### Which of the point defects in crystals that contain phosphorus has the wanted change in volume per atom

There are 12 point defects in crystals that contain phosphorus to choose from. We want one with a change in volume per atom of 1.84 %, give or take 0.20 %. We calculate one candidate at a time with PET-MAD-S 1.6+D3(BJ) in UPET.

Below is the distance to the site's neighbours of each candidate. These numbers are from earlier calculations.

| candidate | crystal structure | defect | mean distance to neighbours (Å) |
|---|---|---|---|
| Ga4As3P | P-43m | Si-doped, cell of 32 atoms | 2.37 |
| TaNbAsP | Pc | 25% Se | 2.62 |
| Ga5AsP4 | Cm | Sn-doped, cell of 30 atoms | 2.50 |
| Ga5InAs3P3 | Cm | 16.7% S | 2.49 |
| Ag3PS4 | Pmn2_1 | Te-doped, cell of 32 atoms | 2.43 |
| AlGaIn2P4 | Cm | 25% Si, −2% biaxial strain in the (001) plane | 2.30 |
| AlGa3InBP6 | P1 | As-doped, cell of 48 atoms | 2.42 |
| AlGaIn2As2P2 | Cm | Pb-doped, cell of 32 atoms | 2.63 |
| TaNbP4 | Cm | Sn-doped, cell of 36 atoms | 2.90 |
| Ga7As3P4 | R3 | Zn-doped, cell of 28 atoms | 2.37 |
| GaInP2 | R3m | Si-doped, cell of 28 atoms | 2.43 |
| Ga5As3P2 | R3m | C-doped, cell of 40 atoms | 2.05 |

The choice was guided by earlier results for point defects in crystals that contain phosphorus. In that group, those with a larger distance to the site's neighbours mostly have a larger change in volume per atom.

Our first candidate is Si-doped Ga4As3P, with a calculated change in volume per atom of 0.48 %. The result is below the target. The next candidate should have a larger distance to the site's neighbours. We choose Sn-doped Ga5AsP4, at 2.50 Å. It gives 1.74 %. The value is close enough to 1.84 %. This crystal is the answer.